# Determination of the pressure at which BaTiO3 (R3m) attains a prescribed lattice parameter c

Calculations with LDA, performed with Quantum ESPRESSO, are used to establish at which pressure the lattice parameter c of BaTiO3 (R3m) comes to 6.67 Å within 0.01 Å. The settings open to calculation are restricted to 0, 4, 8 and 16 GPa.

The search is begun at 0 GPa, where 6.86 Å is obtained. Because the current result is too high and pressure usually shortens the lattice parameters, the search proceeds to 4 GPa. The value found there is 6.80 Å. From a straight line through the two most recent results, the target is expected at about 12.7 GPa. At 16 GPa, the closest setting available, 6.67 Å is obtained. With this result the target of 6.67 Å is reached within the tolerance, and the search is ended.